### Effect of share of Ge replaced by Sb on the density of states near the Fermi level of CaSiGe (R3m)

The aim is to find the share of Ge replaced by Sb at which the density of states near the Fermi level of CaSiGe (R3m) reaches 0.259 states/eV per atom, within 0.004 states/eV per atom. This is determined by calculations with PBEsol in SIESTA. The structures used here had been relaxed previously with a separate method, r2SCAN. No settings other than 0, 6.25, 12.5 and 25 % are accessible to calculation.

The initial run is made at 12.5 % and gives 0.312 states/eV per atom. With the value too high and the trend unknown, the next run is placed at 6.25 %, giving 0.283 states/eV per atom. Drawing a straight line through the two latest results gives about 1.1 % for the target. The run is made at 0 %, the nearest available setting, and yields 0.257 states/eV per atom. This satisfies the tolerance. In total the search comprised three runs.